Search over pressure for a chosen volume per atom of Ta2Nb3N5 (R-3m)

At what pressure does the volume per atom of Ta2Nb3N5 (R-3m) come to 10.383 Å³ within 0.040 Å³? I determined this with PET-MAD-S 1.6 calculations in UPET. The available runs cover 0, 5, 10 and 20 GPa and nothing in between.

The run at 20 GPa comes out at 10.082 Å³. At this point the value was too low, and it is known that pressure lowers the volume per atom. Following that, I tried 5 GPa, which gave 10.586 Å³. A linear estimate gives about 11.0 GPa. The nearest available setting is 10 GPa, and there the value is 10.394 Å³. That is within the tolerance, so I ended the search here after three runs.